**Finding the uniaxial strain along z that gives ZnO (wurtzite) a wanted shortest interatomic distance**

We want the shortest interatomic distance of ZnO (wurtzite) to be 1.940 Å, within 0.001 Å, and vary the uniaxial strain along z to get there. The calculations use LDA in the unnamed plane-wave code. The available settings are -3, -2.4, -1.8, -0.6 and 0 %. Runs at other values are not possible.

We start at 0 % and obtain 1.944 Å. Current value: too high. Because stretching a crystal usually moves its atoms apart, the search moves toward −1.8 %. Result: 1.932 Å. A straight line through the last two runs reaches the target at about −0.60 %. The nearest available setting is −0.6 %, which gives 1.940 Å. This meets the target: at −0.6 % the value is 1.940 Å. The search took three runs.